Among 11 films that contain nickel, we are looking for one with a maximum atomic spin moment of 0.989 μB, within 0.100 μB. We compute the maximum atomic spin moment for one crystal after another, using PBE in Quantum ESPRESSO. Here is the density of states near the Fermi level for each candidate, known from earlier calculations:

```
candidate,crystal structure,film,DOS within 0.2 eV of the Fermi level (states/eV per atom)
NiPt(11-20),WC type,5.4 Å,1.82
CoNiCuSn(010),P2_1/m,6.4 Å,0.99
CoNiPt2(110),Pmmm,6.5 Å,1.34
MnAlNi(11-20),P6_3/mmc,8.3 Å,0.91
CoNi3PdPt(100),–,"13 Å, Pd at the surface",1.39
Fe2Ni9Pt(0001),P-3m1,6.2 Å,1.25
FeNi4(100),C2/m,10.8 Å,1.33
Ni5Pt2(110),–,"9 Å, Pt at the surface",1.72
NiPdPt2(110),Pmmm,8.9 Å,1.69
MnNi(110),P4/mmm,12.5 Å,0.56
MnFeNi2(100),I-4m2,5.3 Å,1.03
```

To choose the next candidate, we lean on earlier results for films that contain nickel, which show that those with a higher density of states near the Fermi level mostly have a smaller maximum atomic spin moment.

Starting with CoNiCuSn(010), the maximum atomic spin moment is 1.603 μB. The result exceeds the target, so a higher density of states near the Fermi level is needed. Fe2Ni9Pt(0001) has 1.25 states/eV per atom and gives 3.106 μB. That went the wrong way: Fe2Ni9Pt(0001) took us away from the target. The density of states near the Fermi level is only a rough guide. As the value is too high, a candidate with a higher density of states near the Fermi level is selected, namely NiPt(11-20), with 1.82 states/eV per atom. Its result is 0.938 μB. That settles it: this is the crystal we were looking for, found after three runs.